Selection by formation energy within a set of crystals that contain calcium

This search covers 11 crystals that contain calcium. The target is a formation energy of -0.707 eV/atom, within 0.100 eV/atom. MACE-MPA-0 calculations in MACE 0.3.16 are run for one candidate at a time. For each candidate, the volume per atom is already available from earlier calculations. These values are collected in the following table.

```
candidate       structure  volume per atom (Å³)
CaSi            NiAs type                 24.95
CaLiNiP2            I-4m2                 15.30
CaHg            CsCl type                 27.51
CaTl            CsCl type                 29.66
Ba2Ca2Hf3TiO12        P-4                 13.59
CaSi            rock salt                 28.48
CaZn5O6              P31m                 13.18
CaPd2Ge2           I4/mmm                 19.23
CaSc2ZrO6          P2_1/c                 13.14
SrCaO2              P-6m2                 15.93
Ca3GeS               Imma                 28.76
```

Within crystals that contain calcium, the volumes per atom and formation energies from earlier results mostly rise together. A larger volume per atom thus points to a higher formation energy. This guides which candidate is tried next. First, CaSc2ZrO6 is calculated. The result is -3.355 eV/atom. The target is higher than this result. A candidate with a larger volume per atom is therefore chosen. CaSi (rock salt), at 28.48 Å³, gives 0.188 eV/atom. The target is estimated at a volume per atom of about 24.60 Å³ by a straight line through the last two points, and CaSi (NiAs type), with 24.95 Å³, is the closest remaining choice. It gives -0.034 eV/atom. From a linear estimate through the last two points, the target lies at a volume per atom of about 14.25 Å³. Ba2Ca2Hf3TiO12, at 13.59 Å³, comes closest and returns -3.421 eV/atom. The value is below the target. The next candidate needs a larger volume per atom. CaPd2Ge2 has 19.23 Å³ and gives -0.720 eV/atom. This matches the target of -0.707 eV/atom within the tolerance. It is the crystal that was sought.